Using GPAW 26.7.0 with PBEsol, runs for ZrHfN2 (P4/mmm) at different values of strain along [100] under uniaxial stress are made until the uniaxial stress comes within 0.70 GPa of 5.51 GPa. Runs can be done at -2, -1, +1 and +2 % only.

At -2 %, the first calculation returns -7.49 GPa. Because more stretching needs more tensile stress, a value that is too low means stepping toward +1 %. Result: 3.51 GPa. A straight line through the last two runs reaches the target near +1.5 %. The nearest available setting is +2 %, which gives 6.90 GPa. Outcome: nothing within tolerance. Results for the neighbouring settings +1 % and +2 % lie on either side of 5.51 GPa. +2 % comes closest with 6.90 GPa, and a straight line between the two reaches the target at about +1.6 %.